Using the unnamed code and PBE, we search for the pressure at which AlN (wurtzite) reaches a mean nearest-neighbour distance of 1.867 Å within 0.002 Å. Calculations are available only at the following settings: 0, 3, 6, 9 and 12 GPa.

A first calculation at 0 GPa returns 1.903 Å. Physics tells us that pressure usually brings the atoms closer together. With the current value too high, the search moves to 6 GPa, which gives 1.884 Å. Fitting a straight line to the last two results puts the target at roughly 11.4 GPa. Running at 12 GPa, the nearest setting, gives 1.867 Å. That value lies close enough to the target of 1.867 Å, and the search stops after three runs.